## Searching among single layers that contain selenium for a chosen electron affinity

In this example we have 12 single layers that contain selenium and want to find one whose electron affinity is 4.6 eV, within 0.1 eV. The electron affinity is calculated for one candidate at a time, using HSE03 in VASP 6.6.1. For these calculations we started from crystal structures that had been relaxed with PBE.

Before we start, it helps to look at what earlier calculations tell us. The following table gives the band gap for each candidate.

| candidate | band gap (eV) |
|---|---|
| HfSn3SeS7 | 1.279 |
| Mo3Se2S4 | 1.889 |
| SnSe2 | 1.264 |
| Ge2TeSe | 1.222 |
| PtSnSe4 | 1.417 |
| TiSn3SeS7 | 1.084 |
| ZrSn3SeS7 | 1.208 |
| Ge2SeS | 1.737 |
| Ga2SeS | 2.695 |
| Hf2Se3S | 1.187 |
| In2TeSe | 1.889 |
| GeSe | 1.450 |

We can let earlier results guide the search. Among single layers that contain selenium, those with a larger band gap have mostly shown a smaller electron affinity.

We begin with ZrSn3SeS7, whose electron affinity comes out as 5.8 eV. This is too high, so we next try a crystal with a larger band gap: Ge2SeS, whose band gap is 1.737 eV. It gives 3.2 eV. Estimate by straight line: band gap ≈ 1.452 eV. Next GeSe (1.450 eV): 3.3 eV. To bring the value up toward the target, we pick a crystal with a smaller band gap, namely SnSe2 with 1.264 eV. It yields 5.2 eV. From a linear estimate based on the last two results, the target lies at a band gap of about 1.323 eV. Among those left, HfSn3SeS7 is nearest (1.279 eV) and gives 5.8 eV. The rule of thumb did not work for HfSn3SeS7, whose result lies further from the target. The band gap is evidently not the whole story, and we keep searching. To bring the value down toward the target, we pick a crystal with a larger band gap, namely PtSnSe4 with 1.417 eV. It yields 4.6 eV. With this result we have found the crystal we were after, and no further calculations are needed. In total, the search for 4.6 eV took six runs.